This section searches for the biaxial strain in the (0001) plane at which Hg2SeS (P3m1) has a density of 7.72 g/cm³, within 0.01 g/cm³. The runs use PBEsol in VASP 6.6.1. The data set covers 0, +1, +2 and +3 % and no intermediate settings.

Starting at +2 % gives a value of 7.63 g/cm³.

So far the result is too low, and stretching a crystal usually lowers its density. This points to +1 % as the next setting. It gives 7.72 g/cm³.

Since this lies within the tolerance of the target, no further runs are needed.